## Volume per atom of CdSe (zinc blende) as a function of share of Cd replaced by Mg

The aim here is to find the share of Cd replaced by Mg at which CdSe (zinc blende) has a volume per atom of 27.2 Å³, give or take 0.1 Å³. Each run uses r2SCAN+D3(BJ)-ATM in the unnamed plane-wave code. Runs can be done only at 0, 25, 50, 75 and 100 %, and at no other settings.

First up is 25 %, giving 27.8 Å³. This is too high, and the right direction is not yet known. At 50 %, the second run gives 27.2 Å³. That falls within tolerance, which finishes the search in two runs.